Among 13 crystals of three elements, one with a minimum direct gap within 0.200 eV of 1.085 eV is sought. Calculations with PW91 in GPAW 26.7.0 are run for one candidate at a time. The geometries come from an earlier relaxation with PBE.

Already available for all candidates is the mean atomic mass, given in this table.

| candidate | structure | mean atomic mass (u) |
|---|---|---|
| KTaO3 | R-3 | 53.6 |
| ZnSiP2 | I-42d | 38.9 |
| Hf3Ge3N8 | R3 | 61.8 |
| SiGeO4 | P-6m2 | 27.5 |
| ZnCd3Se4 | Cm | 89.8 |
| MgSiN2 | Pna2_1 | 20.1 |
| GeSnO4 | Cc | 42.6 |
| K4ZnP2 | R-3m | 40.5 |
| NbAlO4 | P2_1/c | 30.6 |
| Pb3TeSe2 | Immm | 151.2 |
| CsNa2S3 | Amm2 | 45.8 |
| SnSiO4 | C2 | 35.1 |
| SrTiO3 | I4/mcm | 36.7 |

Earlier results for crystals of three elements show that those with a higher mean atomic mass mostly have a smaller minimum direct gap. This guides the choice of candidates.

A first calculation for KTaO3 yields a minimum direct gap of 4.572 eV. With the result too high, Pb3TeSe2 follows, having a higher mean atomic mass of 151.2 u. It gives 0.499 eV. The result falls short of the target. Moving to a lower mean atomic mass, the next candidate is ZnCd3Se4 (89.8 u), which gives 0.582 eV. Too low. The search turns to Hf3Ge3N8, whose mean atomic mass of 61.8 u is lower, and finds 1.240 eV. For Hf3Ge3N8, the result of 1.240 eV meets the target. In total, four runs were needed.